## On the biaxial strain in the (001) plane required for a target in-plane stress in AlPt3 (Cu3Au type)

This section determines the biaxial strain in the (001) plane at which the in-plane stress of AlPt3 (Cu3Au type) reaches -5.11 GPa, within 0.40 GPa. The answer is obtained from MEAM calculations in LAMMPS 22 Jul 2025. The available runs are restricted to the settings -1.6, -0.8, +0.8 and +1.6 %.

The search starts at +0.8 %, where the result is 2.03 GPa.

As the current value is too high and more stretching needs more tensile stress, the search moves to -1.6 %. The result there is -4.97 GPa. This meets the target within the tolerance, and the search is concluded.